Target transverse strain of CaCoO2 (P4/mmm): search over strain along [100] under uniaxial stress

The strain along [100] under uniaxial stress at which the transverse strain of CaCoO2 (P4/mmm) comes to -0.3 %, within 0.1 %, is sought. Calculations were performed with SevenNet-l3i5 in SevenNet 0.13.0. No settings other than -1.6, -0.8, +0.8 and +1.6 % were considered in the calculations.

At +1.6 %, the first run yields -0.6 %. The next run used +0.8 %, which gave -0.3 %. This setting was chosen on the side indicated by physics, since a crystal that is stretched in one direction usually shrinks across it and the preceding value was too low. The target -0.3 % is thereby reached within the tolerance, and no further runs were made.